# How the pressure sets the lattice parameter c of Co2PdRuSi8 (P4/mmm)

In this example, the question is at which pressure the lattice parameter c of Co2PdRuSi8 (P4/mmm) reaches 11.64 Å, within 0.01 Å. To answer it, we run calculations with PBE in VASP 6.6.1. Before you choose, check which settings are available. The calculations exist only for 0, 2, 4 and 8 GPa.

The first calculation, at 0 GPa, gives 11.78 Å. So far the value is too high. Since pressure usually shortens the lattice parameters, the next setting should lie on the side this points to, so we try 2 GPa. It gives 11.74 Å. Using a straight line through the two latest results, the estimate is about 7.0 GPa. The closest setting we can use is 8 GPa, and it yields 11.64 Å. That is within the tolerance of the target, so the search is finished.